For ZrSe2 (CdI2 type), the number of layers is varied until the band gap comes within 0.01 eV of 0.20 eV, with each setting calculated in SIESTA at the LDA level. These calculations were performed on structures that had already been relaxed at the PBE+D3(BJ) level. Only the settings 1, 2, 3 and 5 layers are available for runs.

The initial setting is 5 layers, for which the calculation gives 0.16 eV. Because the first run was placed at the end of the available range and its value was too low, the search is restricted to the settings on one side. The next run uses 2 layers, and 0.24 eV is obtained. With the target between the values found at 2 layers and 5 layers, the search continues at 3 layers, where the result is 0.20 eV. This result is accepted as within the tolerance, and the search is concluded.